# Locating a wanted minimum direct gap among crystals of space group P-3m1

The search covers 9 crystals of space group P-3m1 and seeks a minimum direct gap of 2.51 eV, within 0.06 eV, using revTPSS in VASP for one candidate after another. Each candidate already has a calculated mean nearest-neighbour distance from earlier work, listed here:

```
candidate  mean nearest-neighbour distance (Å)
SrZn2P2                                   2.57
Sc2InN3                                   2.27
CaZn2P2                                   2.52
LaAl2BiO6                                 1.97
CaZn2N2                                   2.17
Pb3Te2S                                   3.12
Mg3Sb2                                    2.89
Sc2AlN3                                   2.17
CaZn2As2                                  2.61
```

Earlier results for crystals of space group P-3m1 show that those with a larger mean nearest-neighbour distance mostly have a smaller minimum direct gap. This guides the choice of candidates.

The first result, for Sc2InN3, is 2.15 eV.

Too low. A candidate with a smaller mean nearest-neighbour distance follows, namely CaZn2N2 at 2.17 Å, and yields 0.65 eV.

The result for CaZn2N2 moves away from the target, against the rule of thumb, so the mean nearest-neighbour distance does not settle the matter alone. Since the value lies below the target, the search picks LaAl2BiO6, whose mean nearest-neighbour distance of 1.97 Å is smaller. It gives 2.53 eV.

With this match, the search concludes after three runs.